The goal is to find the biaxial strain in the (001) plane at which the density of SnSiO4 (P2_1/c) comes to 5.713 g/cm³, give or take 0.020 g/cm³. The tool for this is rigid-ion Morse, run in LAMMPS. The calculations could be run only at -2.4, -1.2, 0, +1.2 and +2.4 %.

At -1.2 %, the first calculation yields 5.873 g/cm³. The result is too high. Basic physics says that stretching a crystal usually lowers its density. This makes +1.2 % the sensible next setting. It returns 5.718 g/cm³. This result is close enough to the target of 5.713 g/cm³. The search is over after two runs.